Among 8 films that contain platinum, one with a surface energy of 2.610 J/m² within 0.080 J/m² is sought. PBEsol calculations in the unnamed plane-wave code treat one candidate at a time.

Earlier calculations give the mean nearest-neighbour distance of each candidate, listed below.

```
candidate	crystal structure	film	mean nearest-neighbour distance (Å)
Pd3PtTe4(10-10)	P-3m1	3.6 Å	2.69
CoPtSi2(100)	Pmn2_1	10.3 Å	2.28
Fe5Ni4Pt(110)	P4/mmm	5.4 Å	2.44
BaZnGaPt(11-20)	R3m	8.8 Å	2.68
PtSn4(110)	Ccce	8.4 Å	2.69
Co3Ni2Pt(001)	I4_1/amd	21.0 Å	2.46
HfPtGe2(100)	Pmn2_1	5.7 Å	2.59
ZrPtSi2(100)	Pmn2_1	4.1 Å	2.50
```

Among films that contain platinum, a larger mean nearest-neighbour distance has mostly gone with a lower surface energy in earlier results. The choice of the next candidate relies on this, within films that contain platinum only.

The search begins with HfPtGe2(100), whose surface energy comes out at 1.534 J/m². The next candidate, Fe5Ni4Pt(110), has a smaller mean nearest-neighbour distance of 2.44 Å and gives 2.612 J/m². With this result the crystal meets the target of 2.610 J/m², after two runs in all.